The aim is to find the pressure at which AlAs (zinc blende) has a density of 3.92 g/cm³, to within 0.01 g/cm³. I use MACE-MPA-0 in MACE 0.3.16. Runs are available at 0, 2, 4 and 8 GPa and at no other settings.

Starting at 0 GPa, I get 3.62 g/cm³. My current result is too low, and pressure raises the density. I therefore chose 2 GPa and obtained 3.70 g/cm³. A linear estimate from the two latest runs gives about 7.5 GPa. The closest setting I can use is 8 GPa. It gives 3.92 g/cm³. That is within the tolerance, so the search ends here.